## Which of the crystals of space group R32 has the wanted minimum optical phonon frequency

The task is to find, among 11 crystals of space group R32, a crystal with a minimum optical phonon frequency of 68.35 cm⁻¹, to within 5.00 cm⁻¹. Each candidate is calculated separately with SevenNet-0 in SevenNet. The bulk modulus of each candidate has been calculated before. These results are collected below.

| candidate | bulk modulus (GPa) |
|---|---|
| ZnSiO3 | 192.97 |
| ScGaO3 | 190.05 |
| YAlO3 | 166.21 |
| Ba3Cu3SiGe2 | 41.30 |
| ScInO3 | 159.24 |
| ScAlO3 | 198.49 |
| Ti3Nb3Bi2 | 115.25 |
| RbZn2BBr2O3 | 27.13 |
| CdSnS3 | 67.04 |
| TiAlO3 | 202.21 |
| RbZn2BCl2O3 | 24.52 |

Among crystals of space group R32, a higher bulk modulus has mostly gone with a higher minimum optical phonon frequency in earlier results. This helps us decide which candidate to try.

The search opens with TiAlO3, whose minimum optical phonon frequency turns out to be 160.15 cm⁻¹. We are above the target, so the next crystal should have a lower bulk modulus. Ti3Nb3Bi2 fits, with 115.25 GPa, and gives 65.77 cm⁻¹. That is close enough to 68.35 cm⁻¹, and the search ends with this crystal.